# Selection of crystals of space group Immm by formation energy

Among 11 crystals of space group Immm, a crystal with a formation energy of -2.215 eV/atom within 0.100 eV/atom is sought. The formation energy is obtained for one candidate after another from PBE calculations in VASP.

The mean atomic masses of the candidates are known beforehand and are tabulated below.

```
candidate	mean atomic mass (u)
BiSbTe3	142.7
AlCu2Ag2	74.0
Zr2GeO6	39.0
HfMo3O8	49.5
Hf3C2N	95.6
Y2InN3	55.8
Tb6Co2Sn	132.2
Hf2NbSe6	102.6
ZrCrSi2	49.8
Y2AlN3	41.1
Y2TaNbO8	48.3
```

Previous results for crystals of space group Immm suggest that a higher mean atomic mass is mostly accompanied by a higher formation energy. The next candidate is chosen on this basis.

The first candidate is Y2TaNbO8, whose formation energy comes out as -3.111 eV/atom.

Since the result falls short of the target, the next candidate should have a higher mean atomic mass. This is Hf3C2N (95.6 u), which gives -1.328 eV/atom.

Using a linear estimate from the last two results, the target corresponds to a mean atomic mass of about 72.1 u. AlCu2Ag2 is closest with 74.0 u, and its calculation yields 0.013 eV/atom.

The result for AlCu2Ag2 moved away from the target, contrary to the rule of thumb. This indicates that the mean atomic mass is not the sole factor. The search continues. Since the result exceeds the target, the next candidate should have a lower mean atomic mass. This is HfMo3O8 (49.5 u), which gives -2.189 eV/atom.

This is the crystal that was sought, and the search ends.